**Which of the crystals of four elements has the wanted band gap**

Which of 11 crystals of four elements has a band gap of 2.322 eV, within 0.090 eV? Calculations in GPAW 26.7.0 with LDA answer this, one candidate after another. The structures used here were not relaxed with the same method. Their relaxation had been done with PBE. The table below lists the mean atomic mass of each candidate. These values are already known.

```
candidate          mean atomic mass (u)
Rb2LaLuS4 (C2/m)                  76.63
SiGe2SnO8 (P3)                    35.00
Sr2MgMoO6 (I4/m)                  39.15
Na2LaLuS4 (C2/m)                  61.01
Al5Ga3SbP7 (Cm)                   42.67
Ca2MgMoO6 (I4/m)                  29.64
InAuAsCl (Pmn2_1)                105.54
BaTaAl4Au4 (P4mm)                121.41
Ti2NbRu4Mo (Pmmm)                 86.11
AlGa3In2Sb6 (Cm)                  99.70
Zr2Hf3C2N3 (Cm)                   78.40
```

Earlier results for crystals of four elements help here. In them, mean atomic mass and band gap mostly move in opposite directions. The choice of candidate follows from this.

We start with Ti2NbRu4Mo. The calculation gives 0.000 eV. This result is too low. A crystal with a lower mean atomic mass is tried next. That is Ca2MgMoO6, with a mean atomic mass of 29.64 u. It gives 2.274 eV. The result lies within the tolerance. So this is the crystal sought.